Among 10 single layers, one with an electron affinity of 4.36 eV, within 0.10 eV, is to be found. Candidates are calculated one by one with PW91 in GPAW 26.7.0. These calculations start from structures that had already been relaxed with PBE.

Earlier calculations give the band gap of each candidate, listed in the table below.

```
candidate     band gap (eV)
GeO                   2.015
PbO                   2.503
GeBiSbSe4             0.788
Ge2SnSb6Te12          0.669
GeBiSbTe4             0.888
Ge2NCl                0.675
GeTe                  0.944
CrBr3                 1.558
Ge2IN                 0.904
SnO                   3.049
```

For single layers, earlier results suggest that the electron affinity tends to be smaller when the band gap is larger. We let this guide the search. Our first choice is PbO, which gives 1.84 eV. The value falls short, which points to a crystal with a smaller band gap. For Ge2SnSb6Te12 (band gap 0.669 eV) the calculation yields 4.29 eV. This is the crystal we were looking for, so the search ends after two runs.